Using GFN1-xTB in tblite, we search for the strain along [100] under uniaxial stress at which the density of Ru11Mo (Pmm2) equals 11.406 g/cm³ to within 0.010 g/cm³. The only settings at which we can run the calculation are 0, +1, +2 and +3 %.

The search opens with a run at 0 %, which gives 11.543 g/cm³.

To correct a value that is too high, we use the fact that stretching a crystal usually lowers its density. It points to +2 % as the next setting, for which we find 11.409 g/cm³. That falls within the tolerance, so no further runs are needed, and the search is complete after two runs.